Target: a Young's modulus of 98.0 GPa ± 0.5 GPa for YBi (rock salt). The setting varied is share of Bi replaced by Sb, and each run is an r2SCAN calculation in the unnamed code. The available settings are limited to 0, 25, 50, 75 and 100 %.

The search begins at 50 %, which yields 95.2 GPa.

The value is below the target. With only one point the direction is unclear, so 100 % is tried next, giving 100.2 GPa.

A straight line through the last two runs reaches the target at about 78 %. The nearest available setting is 75 %, which gives 97.8 GPa.

This meets the target within the tolerance, and the search finished after three runs.

The table below lists every run described above, in the order in which they were carried out.

```
share replaced (%)  Young's modulus (GPa)
50                                   95.2
100                                 100.2
75                                   97.8
```